Band gap of CuAgCl2 (P3m1) as a function of share of Ag replaced by Na

We determine, with PBEsol in GPAW 26.7.0, the share of Ag replaced by Na at which CuAgCl2 (P3m1) attains a band gap of 0.30 eV to within 0.03 eV. Calculations are available only at 0, 33.3, 66.7 and 100 %.

Starting at 33.3 % gives 0.56 eV. Since the result is too high and a single run fixes no direction, 100 % is tried next and gives 0.98 eV. Reversing direction to 0 % yields 0.31 eV. With this result within tolerance, the search for 0.30 eV ends.

The table below lists every run in chronological order.

| share replaced (%) | band gap (eV) |
|---|---|
| 33.3 | 0.56 |
| 100 | 0.98 |
| 0 | 0.31 |